Calculations with PET-MAD-S 1.6 in UPET 0.3.1, performed for one candidate at a time, were used to find which of 9 crystals that contain titanium has a Young's modulus of 226 GPa, within 10 GPa. Values of the formation energy from earlier calculations are available for all candidates and are collected in the table below.

```
candidate    structure  formation energy (eV/atom)
Ti3SiB2       P6_3/mmc                       -0.46
Ti3Mo3C2N4        P3m1                       -0.91
Hf3Ti5Si8           Pm                       -0.81
Zr2TiNbN4        P-6m2                       -1.77
TiTl2As2S6         P-3                       -0.69
Zr3Ti3C2N4          Cm                       -1.67
Ti6CN5            P2/m                       -1.86
Zr2TiWSi8         C222                       -0.41
Ti2Ta2Si3Ge         Pm                       -0.38
```

Among crystals that contain titanium, a higher formation energy has mostly gone with a lower Young's modulus in earlier results. The search was guided by this relation. The first candidate, Ti6CN5, gives a Young's modulus of 395 GPa. With the value above the target, we turned to Hf3Ti5Si8, whose formation energy is higher at -0.81 eV/atom, giving 229 GPa. This crystal is therefore the one sought, and the search ended after two runs.